Which of 8 crystals of space group Fm-3m has a Fermi velocity of 8.809 ×10⁵ m/s, give or take 0.100 ×10⁵ m/s? To answer this, we calculate the Fermi velocity of one candidate after another, using SCAN in GPAW. To guide the choice, the table below lists the mean atomic mass of each candidate, which is already known.

```
candidate,mean atomic mass (u)
Li3Cd,33.31
Cu3Sb,78.10
LaMg3,52.96
NaLi3,10.95
Li3In,33.91
Li3Zn,21.55
Ba3Sb,133.44
Li3Pb,57.00
```

We can guide the search with a trend seen in earlier results for crystals of space group Fm-3m: where the mean atomic mass is higher, the Fermi velocity is mostly lower.

We start with Ba3Sb, whose Fermi velocity comes out as 3.572 ×10⁵ m/s. Too low. A crystal with a lower mean atomic mass should bring us closer, so we try Li3Zn with 21.55 u, which gives 7.736 ×10⁵ m/s. Since we are below the target, the next candidate should have a lower mean atomic mass. We choose NaLi3, whose mean atomic mass is 10.95 u, and get 8.863 ×10⁵ m/s. This is the crystal we wanted, found after three runs.